## Matching a target electron affinity among films with (11-20) faces that contain phosphorus

Among 12 films with (11-20) faces that contain phosphorus, one with an electron affinity of 4.480 eV, within 0.040 eV, was sought. Candidates were calculated one after another with LDA, using SIESTA. The calculations used structures previously relaxed with PBEsol. Values of band gap from earlier calculations were available for all candidates and are given below.

| candidate | crystal structure | film | band gap (eV) |
|---|---|---|---|
| GaInP2(11-20) | P3m1 | 8.0 Å | 1.62 |
| Al2AsP(11-20) | R3m | 11.8 Å | 1.01 |
| Al2GaAs2P(11-20) | P3m1 | 5.9 Å | 0.31 |
| AlGaSbP(11-20) | P3m1 | 6.1 Å | 0.35 |
| Ga3In2P5(11-20) | R3m | 7.9 Å | 1.20 |
| In5As3P2(11-20) | R3m | 4.2 Å | 1.64 |
| Ga4InP5(11-20) | R3m | 3.9 Å | 1.78 |
| GaAlP2(11-20) | P3m1 | 9.6 Å | 1.55 |
| Al3In2AsP4(11-20) | R3m | 4.0 Å | 1.98 |
| NaLi5P2(11-20) | P3m1 | 4.3 Å | 0.85 |
| In2AsP(11-20) | R3m | 6.3 Å | 0.46 |
| ZnGeAsP(11-20) | R3m | 3.9 Å | 1.14 |

Among films with (11-20) faces that contain phosphorus, a larger band gap had mostly gone with a smaller electron affinity in earlier results. The choice was guided by this.

For the first candidate, Al3In2AsP4(11-20), the result was 3.749 eV. The result was too low, so a crystal with a smaller band gap was taken next: GaAlP2(11-20), whose band gap is 1.55 eV. It gave 4.061 eV. Drawing a straight line through the previous two results pointed to a band gap of about 0.97 eV. Among those left, Al2AsP(11-20) (1.01 eV) was closest. Its result was 4.494 eV. This crystal matched the target of 4.480 eV, and the search was ended after three runs.